We want the volume per atom of YBiTeO2 (I4mm) to equal 19.565 Å³, within 0.010 Å³. The setting we vary is the strain along [100] under uniaxial stress. Each run is a PBE+D3(BJ) calculation in VASP 6.6.1. Only the following settings can be chosen for a run: 0, +0.8, +1.6 and +2.4 %.

First we try 0 %. We obtain 19.356 Å³. The current value is too low. Here the physics helps, since stretching a crystal usually gives it more volume. The next setting is therefore +1.6 %. It gives 19.495 Å³. From the last two runs, a linear estimate gives about +2.41 %. The nearest available setting is +2.4 %. It yields 19.564 Å³. That is what we wanted. The target of 19.565 Å³ is reached within the tolerance, and the search ends after three runs.